We looked for a band gap of 0.81 eV, within 0.10 eV, among 12 crystals of four elements. One candidate at a time was calculated with WC in FLEUR. Before these calculations, the structures were relaxed with HSE06, which is a different method.

Each candidate is listed below with its known mean atomic mass.

<table>
<tr><th>candidate</th><th>structure</th><th>mean atomic mass (u)</th></tr>
<tr><td>SrCuSeF</td><td>P4/nmm</td><td>62.28</td></tr>
<tr><td>RhIrSb2Se2</td><td>P2_1</td><td>116.10</td></tr>
<tr><td>Pb6Te3SeS2</td><td>Pmmm</td><td>147.42</td></tr>
<tr><td>Sr2NbAlO6</td><td>Fm-3m</td><td>39.11</td></tr>
<tr><td>Al2CuAsS2</td><td>I-4m2</td><td>42.76</td></tr>
<tr><td>LuYAl2O6</td><td>P4/mmm</td><td>41.38</td></tr>
<tr><td>TiZn2PbO6</td><td>R3</td><td>48.18</td></tr>
<tr><td>Al2AgAuS4</td><td>I-4</td><td>60.88</td></tr>
<tr><td>Mg2NbAlO6</td><td>Fm-3m</td><td>26.45</td></tr>
<tr><td>CdSnPb2Se4</td><td>R3m</td><td>120.18</td></tr>
<tr><td>Sr2ZrHfO6</td><td>I4/m</td><td>54.09</td></tr>
<tr><td>La2MgHfO6</td><td>R-3</td><td>57.66</td></tr>
</table>

For crystals of four elements, earlier results indicate that the band gap is mostly smaller where the mean atomic mass is higher. The choice of candidates follows this trend.

The first candidate was La2MgHfO6, with a band gap of 4.30 eV. The value was too high. The next candidate, CdSnPb2Se4, has a higher mean atomic mass of 120.18 u, and it gave 0.23 eV. From the last two results, a linear estimate puts the target at a mean atomic mass of roughly 111.27 u. Among those left, RhIrSb2Se2 is nearest with 116.10 u. It yielded 0.75 eV. It is therefore the crystal that was looked for. The search required three runs.